**Finding the pressure at which Al2InAs2P (I-4m2) reaches a target lattice parameter a**

This section determines which pressure brings the lattice parameter a of Al2InAs2P (I-4m2) to 4.0474 Å within 0.0020 Å, using GFN1-xTB in tblite 0.8.0. Calculations are available only at 0, 0.5, 1 and 2 GPa.

The first run, at 0.5 GPa, gives 4.0553 Å.

So far the value is too high. It is known that pressure usually shortens the lattice parameters. The next run accordingly used 2 GPa and obtained 4.0293 Å.

A linear estimate from the last two runs places the target near 0.96 GPa. The closest setting that can be used is 1 GPa, and it yields 4.0465 Å.

This satisfies the tolerance around the target 4.0474 Å, and the search concludes after three runs.